Biaxial strain in the (100) plane required for a given density of In4Se3S (Cm)

The aim is to find the biaxial strain in the (100) plane at which the density of In4Se3S (Cm) reaches 5.39 g/cm³, within 0.02 g/cm³. This is determined by calculations with PBE+D3(BJ) in VASP. Only the settings -3, -1.5, 0, +1.5 and +3 % can be used for the runs.

The first run, at 0 %, gave 5.29 g/cm³. It is known that stretching a crystal usually lowers its density. Because the current value is too low, −1.5 % was chosen next, and it yielded 5.39 g/cm³. With this result inside the tolerance, the search was concluded after two runs.